Choice of biaxial strain in the (0001) plane for a target mean nearest-neighbour distance in CeH3C3O6 (R3m)

Task: find the biaxial strain in the (0001) plane that brings the mean nearest-neighbour distance of CeH3C3O6 (R3m) to 1.2894 Å (tolerance 0.0006 Å). Method: MACE-MPA-0, program: MACE 0.3.16. The calculations are restricted to the settings -2, -1, 0, +1 and +2 %.

At +1 %, the first run yields 1.2960 Å. The value so far is too high. Since stretching a crystal usually moves its atoms apart, the next run uses 0 %. It gives 1.2937 Å. From the last two runs, a straight line puts the target near −1.9 %. Taking the closest setting, −2 %, gives 1.2877 Å. Fitting a straight line to the last two runs gives roughly −1.4 %. The closest setting is −1 %, where the value is 1.2907 Å. Result: no setting is within the tolerance. The target 1.2894 Å is bracketed by the neighbours −2 % and −1 %, but both miss it. Closest: −1 %, with 1.2907 Å. Linear estimate for the target: about −1.4 %.

For reference, the runs are tabulated here in the order in which they were carried out.

\begin{tabular}{lr}
\hline
strain (\%) & mean nearest-neighbour distance (Å) \\
\hline
1 & 1.2960 \\
0 & 1.2937 \\
-2 & 1.2877 \\
-1 & 1.2907 \\
\hline
\end{tabular}